This section locates the biaxial strain in the (001) plane at which the calculated volume per atom of Al2In3As5 (Cm) equals 25.943 Å³, within 0.050 Å³. All runs use r2SCAN in VASP 6.6.1. The accessible settings are restricted to -1.5, -0.75, 0, +0.75 and +1.5 %.

We start at 0 % and obtain 26.043 Å³.

The value obtained so far is too high. It is known that stretching a crystal usually gives it more volume, so the search moves to -0.75 % and obtains 25.816 Å³. The target of 25.943 Å³ is bracketed by the neighbouring settings -0.75 % and 0 %, and no setting lies in between. Of the two, 0 % comes closer with 26.043 Å³, still outside the tolerance. Linear interpolation suggests about -0.33 %.